This record follows a search through 13 crystals that contain nitrogen for an effective electron mass of 0.299 mₑ, within 0.010 mₑ. Each candidate is calculated in turn with rSCAN, using GPAW. All crystal structures were first relaxed with PBEsol, and the calculations were then done on those structures. Earlier calculations give the band gap for every candidate, as shown in the following table.

```
candidate          band gap (eV)
YScN2 (P3m1)               1.578
Si5CN8 (F-43m)             2.275
AlGa2BN4 (P-42m)           3.518
Al4GaInN6 (Cm)             2.874
GaAlN2 (R3m)               3.361
InAlN2 (R3m)               1.243
YAl4GaN6 (Cm)              3.329
NaLiSi4N6 (Cm)             5.208
Al2GaP2N (I-4m2)           0.799
Al2GaInN4 (P-42m)          2.446
YGaN2 (P3m1)               1.317
ScGaN2 (R3m)               2.677
AlIn2N3 (P3m1)             0.691
```

In earlier results for crystals that contain nitrogen, the effective electron mass was mostly larger when the band gap was larger. The next candidate is chosen with this in mind.

For the first candidate, InAlN2, the effective electron mass comes out as 0.164 mₑ. Since the value falls short of the target, Al2GaInN4 was taken next because of its larger band gap of 2.446 eV. The result is 0.227 mₑ. A straight line through the two latest results meets the target at a band gap of about 3.821 eV, so the next candidate is AlGa2BN4, at 3.518 eV. It yields 0.298 mₑ. The search therefore ends with this crystal.